This section asks which biaxial strain in the (0001) plane gives Zr3Mo3Si2 (R32) a density of states near the Fermi level of 1.038 states/eV per atom, within 0.005 states/eV per atom, and answers it with PBE calculations in SIESTA. Relaxation of the crystal structures had been done with PBEsol before the present calculations. Calculations can be done at -2, -1, 0, +1 and +2 % and at no other setting.

The first value, obtained at +2 %, is 1.011 states/eV per atom. A value that is too low at the outermost setting leaves a single direction open. The search therefore continues with +1 % and obtains 1.036 states/eV per atom. This is within the tolerance, and the search ends.